This section looks for the share of Se replaced by S at which Se (Pbam) has a volume per atom of 20.344 Å³. A deviation of 0.100 Å³ is allowed. The calculations use PBE+D3(BJ) in VASP. The calculations can only be done at 0, 12.5, 62.5, 75 and 100 %.

I started at 0 %. This gives 23.045 Å³. A value above the target at the end of the range leaves only one direction open. The run with 62.5 % comes next and gives 21.486 Å³. The direction of the last step was correct. It was just too small. A run further on, at 75 %, gives 21.134 Å³. The last change helped, but the target is still not met. The next setting, 100 %, goes further in the same direction. It gives 20.286 Å³. The result matches 20.344 Å³ within the tolerance. So the search stops after four runs. An interpolation between the runs gives about 98.3 % for exactly 20.344 Å³.

The table below lists all runs described above, in the order they were made.

```
share replaced (%)  volume per atom (Å³)
0                                 23.045
62.5                              21.486
75                                21.134
100                               20.286
```